Solution: tuning the mean nearest-neighbour distance of NbWMo2S8 (Cm) through the pressure

Question: for which pressure is the mean nearest-neighbour distance of NbWMo2S8 (Cm) equal to 2.3932 Å, within 0.0009 Å? I settle it with calculations at the PBE+D3(BJ) level in the unnamed code. The settings available to me are 0, 1.5, 3, 4.5 and 6 GPa, and nothing in between.

I start at 0 GPa, which gives 2.4094 Å.

So far the value is too high. From physics, pressure usually brings the atoms closer together. I therefore continue with 1.5 GPa, and the result is 2.4041 Å.

The straight line through the last two runs crosses the target at about 4.6 GPa. I therefore calculate at 4.5 GPa, the nearest setting, which yields 2.3947 Å.

Still not far enough. I move on to 6 GPa and obtain 2.3903 Å.

Between the neighbouring settings 4.5 GPa and 6 GPa the result passes the target of 2.3932 Å, but neither comes close enough. The nearest is 4.5 GPa at 2.3947 Å. Interpolating linearly, I estimate the target would be reached at about 5.0 GPa.

Here is the full list of runs, kept in the order I ran them.

| pressure (GPa) | mean nearest-neighbour distance (Å) |
|---|---|
| 0 | 2.4094 |
| 1.5 | 2.4041 |
| 4.5 | 2.3947 |
| 6 | 2.3903 |